Looking through crystals that contain niobium to match a required density of states near the Fermi level

I wanted to find out which of 11 crystals that contain niobium had a density of states near the Fermi level of 0.45 states/eV per atom, within 0.02 states/eV per atom. The candidates were calculated one at a time with mBEEF in VASP.

The following table gives the mean nearest-neighbour distance of the candidates, which had been calculated earlier.

| candidate | structure | mean nearest-neighbour distance (Å) |
|---|---|---|
| TiNbAlC | P-3m1 | 2.317 |
| NbRe | Cmmm | 2.723 |
| Zr2TiNbN2 | Amm2 | 2.141 |
| TaNb4C2N3 | P-6m2 | 2.210 |
| NbMo | Cmmm | 2.755 |
| NbWMo2 | F-43m | 2.740 |
| TiNbMo2 | F-43m | 2.744 |
| Nb4VC2N3 | P-6m2 | 2.184 |
| NbW | Cmmm | 2.762 |
| NbAl2W5 | P-4m2 | 2.546 |
| NbRuMo2 | F-43m | 2.714 |

Among crystals that contain niobium, a larger mean nearest-neighbour distance had mostly come with a higher density of states near the Fermi level in earlier results, so this trend was followed when picking candidates.

I started with Nb4VC2N3, which gave 0.48 states/eV per atom. This was too high, so a crystal with a smaller mean nearest-neighbour distance was chosen next: Zr2TiNbN2, whose mean nearest-neighbour distance was 2.141 Å. It gave 0.44 states/eV per atom. This identified the crystal that had been sought, so no more candidates were checked.